Searching crystals of space group C2/m that contain oxygen for a wanted longitudinal speed of sound

The question is which of 9 crystals of space group C2/m that contain oxygen reaches a longitudinal speed of sound of 7.7 km/s within 0.1 km/s. Each candidate gets its own MACE-MPA-0 calculation in MACE. Earlier calculations give the following mean nearest-neighbour distance for the candidates:

| candidate | mean nearest-neighbour distance (Å) |
|---|---|
| In2Ag3BiO6 | 2.155 |
| LaNbSn2O6 | 2.113 |
| MgNb2O6 | 1.900 |
| Y2ScAu3O6 | 2.097 |
| HfTi2MoO8 | 2.000 |
| Mg2GeSn2O8 | 1.983 |
| IrRu3O8 | 1.979 |
| TiSiSn2O8 | 1.893 |
| Sr2HfPbO6 | 2.179 |

For crystals of space group C2/m that contain oxygen, earlier results suggest that the longitudinal speed of sound is mostly lower when the mean nearest-neighbour distance is larger. I pick the next candidate with this in mind. I start with Y2ScAu3O6, which gives 4.6 km/s. To bring the value up I go to a smaller mean nearest-neighbour distance: TiSiSn2O8 at 1.893 Å gives 7.9 km/s. Going by a straight line through the last two results, the target lies near a mean nearest-neighbour distance of 1.905 Å. The closest remaining candidate is MgNb2O6, at 1.900 Å, which gives 6.0 km/s. I made three runs in total and stop here. The mean nearest-neighbour distance of the wanted crystal should lie between 1.893 Å and 1.900 Å, according to the results and the guiding rule, yet no candidate left to try falls between those values. The closest I came was 7.9 km/s, for TiSiSn2O8.